Which biaxial strain in the (100) plane brings the mean nearest-neighbour distance of SiGe3O8 (P2/m) to a set value

The task is to find the biaxial strain in the (100) plane at which the mean nearest-neighbour distance of SiGe3O8 (P2/m) reaches 1.867 Å, within 0.001 Å. We answer it with PW91 calculations in VASP 6.6.1. Here the available settings are -1, 0, +1 and +2 %, and results exist for no others.

Starting at 0 %, the result is 1.860 Å. As the value we have is too low, we use the fact that stretching a crystal usually moves its atoms apart to decide where to go next. This points to +2 %, for which the calculation gives 1.875 Å. A straight line through the last two runs reaches the target at about +0.9 %. The nearest available setting is +1 %, which gives 1.867 Å. This meets the target of 1.867 Å within the tolerance, which ends the search.